Calculations at the PET-MAD-S 1.6 level in UPET 0.3.1 were used to locate the biaxial strain in the (100) plane at which HfTi3O8 (C2/m) attains a mean nearest-neighbour distance of 1.969 Å, to within 0.002 Å. Runs can be carried out only at -2, -1, 0, +1 and +2 %, with no intermediate settings.

At 0 %, the initial run returns 1.963 Å. So far the value is too low. It is known that stretching a crystal usually moves its atoms apart, and the search therefore continues with +2 %, for which we obtain 1.980 Å.

According to a linear estimate from the last two runs, the target is reached at about +0.7 %. At +1 %, the closest available setting, we find 1.972 Å. Between the neighbouring settings 0 % and +1 %, the result passes through the target of 1.969 Å, yet neither of them lies within the tolerance. The setting +1 % comes closest, giving 1.972 Å, and a straight line between the two results reaches the target at about +0.7 %.

All runs described above are summarised below, listed in the sequence in which they were performed.

| strain (%) | mean nearest-neighbour distance (Å) |
|---|---|
| 0 | 1.963 |
| 2 | 1.980 |
| 1 | 1.972 |